## Locating a required net spin moment per atom among crystals of space group P2/m

The question is which of 11 crystals of space group P2/m reaches a net spin moment per atom of 0.97 μB to within 0.06 μB. Candidates are calculated one after another with PBEsol in SIESTA 5.4.2. The density of states near the Fermi level of each candidate is known from earlier calculations and is listed below.

```
candidate,DOS within 0.2 eV of the Fermi level (states/eV per atom)
FeCo2Pt,0.90
VPtTe4,0.63
TaVTe4,0.57
Li2TiNiS4,0.51
Cr3MoAs4,0.67
CoCu,0.94
Al5CoCu3,0.45
CoPt,1.04
Ni2Pt,1.60
Fe7Co,0.81
NbCrMo2N4,0.52
```

Earlier results for crystals of space group P2/m show that those with a higher density of states near the Fermi level mostly have a larger net spin moment per atom. This guides the choice of candidates. First to be calculated is FeCo2Pt, with 1.61 μB. Too high. Moving to a lower density of states near the Fermi level, the search takes VPtTe4, whose density of states near the Fermi level is 0.63 states/eV per atom, and obtains 0.26 μB. On a linear estimate the target corresponds to a density of states near the Fermi level of about 0.77 states/eV per atom. Among those left, Fe7Co lies closest with 0.81 states/eV per atom. Its result is 2.25 μB. A straight line through the last two results puts the target at a density of states near the Fermi level of about 0.69 states/eV per atom. Of the remaining candidates, Cr3MoAs4 (0.67 states/eV per atom) comes nearest, and it gives 0.95 μB. The result matches the target of 0.97 μB, so this crystal is the one looked for, found after four runs.